At what strain along [001] under uniaxial stress does the volume per atom of GaSb (zinc blende) reach 29.30 Å³, to within 0.02 Å³? We answer this with calculations using PBE+D3 in VASP. We are restricted to the settings -1.6, -0.8, 0, +0.8 and +1.6 %, and no other runs can be performed.

The first run, at -1.6 %, gives 29.21 Å³.

So far the value is too low. Since stretching a crystal usually gives it more volume, the next setting should lie on the side that corrects this, and we therefore try 0 %, which gives 29.38 Å³.

Drawing a straight line through the last two results, we expect the target near -0.75 %. We therefore run at -0.8 %, the closest setting available, and obtain 29.30 Å³.

The result is within the tolerance of the target, so we stop here, having made three runs.